At which biaxial strain in its plane does the film height of Bi3Sb3Te6SeS2 (single layer) reach 7.240 Å, within 0.010 Å? We answer this with LDA calculations in GPAW. The available settings are -1.6, -0.8, 0, +0.8 and +1.6 %, and no others can be used for a run.

The first run, at −1.6 %, gives 7.402 Å. The first run used a setting at one end of the range, and its value came out too high. That leaves only settings on one side, so the next run uses −0.8 %, which gives 7.338 Å.

From the last two runs, a straight line suggests +0.42 %. We take the nearest available setting, +0.8 %, and obtain 7.210 Å. Since the results at −0.8 % and +0.8 % are on opposite sides of the target, the next run is at 0 %, in between. It gives 7.275 Å. Between 0 % and +0.8 % there is no further setting to try, and neither of them comes within the tolerance of the target, even though 7.240 Å lies between their results. The closer one is +0.8 %, giving 7.210 Å. Drawing a straight line between the two results, the target is reached at about +0.43 %.

Here are the runs from this section once more, in the order in which they were done.

\begin{tabular}{lr}
\hline
strain (\%) & height (Å) \\
\hline
-1.6 & 7.402 \\
-0.8 & 7.338 \\
0.8 & 7.210 \\
0 & 7.275 \\
\hline
\end{tabular}